Searching crystals that contain phosphorus for a target volume per atom

This section searches 11 crystals that contain phosphorus for a volume per atom of 14.6 Å³ within 0.6 Å³. Each candidate is calculated in turn with CHGNet 0.3.0 in the chgnet package. The mean atomic mass of each candidate is already known and appears in the following table.

| candidate | structure | mean atomic mass (u) |
|---|---|---|
| InP | zinc blende | 72.9 |
| Ga4Bi3P | P-43m | 117.1 |
| Ga4PN3 | P-43m | 44.0 |
| MnFe4B2P | I4/mcm | 41.4 |
| Al5As3P2 | R3m | 42.2 |
| In3AsP2 | Imm2 | 80.2 |
| AlB3P4 | P-43m | 22.9 |
| AlIn3P4 | Cm | 61.9 |
| AlGa2P3 | I-4m2 | 43.2 |
| Al3As2PO12 | C2 | 25.2 |
| ScNiP | half-Heusler | 44.9 |

Earlier results for crystals that contain phosphorus show that those with a higher mean atomic mass mostly have a larger volume per atom. This guides the choice of candidates.

We calculate InP first and obtain 26.4 Å³. To bring the result down, we take a crystal with a lower mean atomic mass, namely Al3As2PO12 at 25.2 u. Its result is 14.7 Å³. This crystal is the one the search looks for, so it ends here.